### A crystal with a chosen density among crystals of space group I4/mcm

Among 15 crystals of space group I4/mcm, one with a density of 13.31 g/cm³ is sought. The tolerance is 0.30 g/cm³. Candidates are calculated one after the other with PET-OMAD-S in UPET 0.3.1. The mean atomic mass needs no calculation here. The known values are listed below.

| candidate | mean atomic mass (u) |
|---|---|
| InSe | 96.9 |
| Nb5Si3 | 68.6 |
| Nb5Ge3 | 85.3 |
| In2Ag | 112.5 |
| NaPdPSe4 | 68.0 |
| Ta2Si | 130.0 |
| GaTlSe2 | 108.0 |
| RhPb2 | 172.4 |
| KInTe2 | 102.3 |
| LaAlO3 | 42.8 |
| TiV4Si3 | 42.0 |
| InAgSe2 | 95.2 |
| La3In4Ge | 118.6 |
| InS | 73.4 |
| TlSe | 141.7 |

Earlier results cover crystals of space group I4/mcm. In them, a higher density usually accompanies a higher mean atomic mass. That trend guides which candidate comes next.

The search starts with TlSe. The result is 8.56 g/cm³.

The result is below the target. So a crystal with a higher mean atomic mass comes next: RhPb2, at 172.4 u. It yields 13.23 g/cm³.

This crystal is the one sought. The search ends.